**Screening crystals that contain zinc for a target volume per atom**

Goal: find one of 10 crystals that contain zinc with a volume per atom of 23.5 Å³, within 0.7 Å³. Candidates are calculated one by one with r2SCAN+rVV10 in the unnamed plane-wave code. The table lists the mean atomic mass of each candidate. These values are already known.

| candidate | mean atomic mass (u) |
|---|---|
| MgZnAl2Ga2O8 (Imm2) | 29.4 |
| MgZn5Te3Se3 (P3m1) | 80.9 |
| Mg2ZnO3 (Immm) | 27.0 |
| Zn4CdSe2S3 (R3m) | 62.8 |
| ZnSnO2 (P4mm) | 54.0 |
| ZnSnPbSe4 (I-4) | 101.0 |
| ZnPbF4 (Cmc2_1) | 58.1 |
| ZnCdO2 (P-4m2) | 52.4 |
| Zn2NiO3 (P-3m1) | 39.6 |
| ZnGeSe2 (P4mm) | 74.0 |

For crystals that contain zinc, earlier results link the two properties. Those with a higher mean atomic mass mostly have a larger volume per atom. The next candidate is chosen on this basis.

The search begins with Zn2NiO3, which gives 9.4 Å³. This falls short. The next candidate, MgZn5Te3Se3, has a higher mean atomic mass of 80.9 u. Its result is 26.0 Å³. A straight line through the last two results puts the target at a mean atomic mass of about 74.7 u. Among those left, ZnGeSe2 comes nearest (74.0 u). It gives 23.7 Å³. This crystal is the match. The search took three runs.